We have 12 crystals with the antifluorite structure. We want one with a maximum zone-centre phonon frequency without LO shift of 446 cm⁻¹, give or take 10 cm⁻¹. Each candidate is calculated separately with LDA in VASP 6.6.1.

For each candidate, the mean nearest-neighbour distance has been calculated before. These values are collected below.

```
candidate  mean nearest-neighbour distance (Å)
Rb2S                                     3.262
Co2Si                                    2.239
In2Cd                                    2.913
K2O                                      2.684
Li2S                                     2.413
Ag2S                                     2.606
Al2Ru                                    2.501
Na2S                                     2.762
K2Se                                     3.233
In2Pt                                    2.737
K2S                                      3.118
Hg2Sn                                    2.950
```

We can use earlier results for crystals with the antifluorite structure. In these, a larger mean nearest-neighbour distance usually comes with a lower maximum zone-centre phonon frequency without LO shift. So the mean nearest-neighbour distance helps us choose.

1. The first candidate is K2S. Its maximum zone-centre phonon frequency without LO shift comes out as 182 cm⁻¹.
2. The target is higher than this. We move to a crystal with a smaller mean nearest-neighbour distance. That is Li2S, at 2.413 Å. The result is 400 cm⁻¹.
3. By a straight line through the last two points, the target lies near 2.264 Å in mean nearest-neighbour distance. Co2Si (2.239 Å) is nearest and gives 444 cm⁻¹.

That is a match. The crystal meets the target of 446 cm⁻¹, and the search ends after three runs.